Target: a mean nearest-neighbour distance of 2.4819 Å for AlInBiP (R3m), within 0.0020 Å. To get there, the biaxial strain in the (0001) plane is changed and each run is calculated in GPAW with PBEsol. The available settings are -4.5, -3, -1.5 and 0 %, and no others can be run.

Run 1, at 0 %, yields 2.5055 Å.

So far the value is too high. Known from physics: stretching a crystal usually moves its atoms apart. Next run uses −1.5 % and gives 2.4932 Å.

The last two runs, joined by a straight line, put the target near −2.9 %. Next is −3 %, the nearest available, with 2.4814 Å.

Target reached, and the search ends after three runs.